# The uniaxial stress of In2Ag9Au (Cmmm) as a function of strain along [100] under uniaxial stress

We look for the strain along [100] under uniaxial stress at which the uniaxial stress of In2Ag9Au (Cmmm) reaches 0.50 GPa, within 0.10 GPa, using PET-MAD-S 1.6 in UPET 0.3.1. Any run has to use one of -1.6, -0.8, +0.8 and +1.6 %.

A first run at −1.6 % returns −1.33 GPa. The value so far is too low. Since more stretching needs more tensile stress, the next run uses −0.8 %, which gives −0.62 GPa.

From a straight line through the two latest results, the target should lie near +0.46 %. The closest setting, +0.8 %, gives 0.52 GPa. That is close enough to the target of 0.50 GPa, and the search stops here.